Calculations with SevenNet-l3i5 in SevenNet 0.13.0 are used to find out at which pressure the lattice parameter a of Fe2PO5 (I4_1/amd) equals 5.38 Å, within 0.01 Å. Only the following settings are available for runs: 0, 2.5, 5 and 10 GPa.

A first calculation at 0 GPa yields 5.43 Å. Because pressure usually shortens the lattice parameters, a result that is too high points toward 5 GPa. Running at 5 GPa, we obtain 5.38 Å. The result at 5 GPa, 5.38 Å, is close enough to 5.38 Å, and we stop after two runs.